This search covers 11 crystals of three elements. The target is a longitudinal speed of sound of 5.7 km/s, within 0.2 km/s, and each candidate gets its own LDA run in CP2K. The table lists the known mean atomic mass of every candidate.

```
candidate  structure  mean atomic mass (u)
Cd4Te3Se        Amm2                113.93
ScNO4       I4_1/amd                 20.49
Zn4TeSe3        Pmm2                 78.25
InAlSb2        P-4m2                 96.33
Pb6SeS5        P-3m1                123.54
HgZnTe2       P6_3mc                130.29
SiSnC2          P3m1                 42.70
CaIn2O4       spinel                 47.67
Al3Bi2As        P3m1                 95.64
ScInN2          R-3m                 46.95
Hg4TeSe3        P3m1                145.86
```

For crystals of three elements, those with a higher mean atomic mass mostly have a lower longitudinal speed of sound. We use this to choose the next candidate.

We start with InAlSb2, which gives 4.1 km/s.

This is too low, so we pick a crystal with a lower mean atomic mass: Zn4TeSe3, at 78.25 u. It gives 4.3 km/s.

Below target. CaIn2O4 has a lower mean atomic mass, 47.67 u, and gives 5.8 km/s.

This crystal fits, and the search is done after three runs.